The aim is to find the share of Mg replaced by Cd that gives MgZnO2 (P3m1) a Young's modulus of 103 GPa, within 2 GPa. This is worked out with a series of calculations using SevenNet-0 in SevenNet. The possible settings are 0, 33.3, 66.7 and 100 %. Runs at other values are not an option.

At 100 %, the first calculation comes out at 70 GPa. The opening run sat at one end of the range of settings, and its value was too low. With only one direction left to explore, we move to 33.3 %, which produces 102 GPa. This meets the target of 103 GPa within the tolerance, so no further runs are needed. In all, the search took two runs.